Finding the biaxial strain in the (001) plane that sets the maximum zone-centre phonon frequency without LO shift of MgPb2TeO6 (Fm-3m)

The maximum zone-centre phonon frequency without LO shift of MgPb2TeO6 (Fm-3m) should come to 745.1 cm⁻¹, give or take 0.8 cm⁻¹. We vary the biaxial strain in the (001) plane and compute the maximum zone-centre phonon frequency without LO shift with PBEsol in the unnamed plane-wave code. We can only run the calculations at -0.75, 0, +0.75 and +1.5 %.

First run: +0.75 %, giving 746.8 cm⁻¹.

This is too high. One run does not show which way to go, so we try +1.5 %. It gives 743.0 cm⁻¹. We found no setting within the tolerance. The target of 745.1 cm⁻¹ lies between the values for +0.75 % and +1.5 %. Of these, +0.75 % is closer, at 746.8 cm⁻¹. Interpolating between the two gives roughly +1.09 %.